Calculations with PBE in VASP are used to identify which of 14 crystals of three elements reaches a transverse speed of sound of 4.378 km/s, within 0.100 km/s, by taking the candidates one at a time. The mean atomic mass is already known for every candidate, and the table below lists it.

| candidate | mean atomic mass (u) |
|---|---|
| CaMg7Si4 (P-43m) | 27 |
| NaAgTe (P4/nmm) | 86 |
| ZrTaSi2 (R-3m) | 82 |
| LaPt2Sn (P4/mmm) | 162 |
| LiYS2 (R-3m) | 40 |
| VRuSi (half-Heusler) | 60 |
| RbKAu2 (Heusler) | 130 |
| GdLuO3 (P3m1) | 76 |
| CsKSe3 (Cmc2_1) | 82 |
| TiNiSb (half-Heusler) | 76 |
| TiTaW2 (Cmm2) | 149 |
| Al4SbAs3 (Amm2) | 57 |
| GaBP2 (R3m) | 36 |
| CaV2O6 (Fm-3m) | 26 |

Among crystals of three elements, a higher mean atomic mass has mostly gone together with a lower transverse speed of sound in earlier results, and the search uses this to decide which candidate to try.

The search begins with CaV2O6, which yields 5.309 km/s.

Being above the target, the result points toward a higher mean atomic mass, so we calculate Al4SbAs3 (57 u) and find 3.105 km/s.

A straight line through the last two results puts the target at a mean atomic mass of about 39 u. Of the candidates left, LiYS2 comes nearest, at 40 u, and it gives 2.952 km/s.

LiYS2 brings the value further from the target, contrary to the guide. The mean atomic mass is therefore not all that counts, and the search continues. Because the last value is too low, the next candidate should have a lower mean atomic mass. CaMg7Si4, at 27 u, is chosen and yields 4.388 km/s.

After four runs, CaMg7Si4 gives 4.388 km/s and so satisfies the target of 4.378 km/s.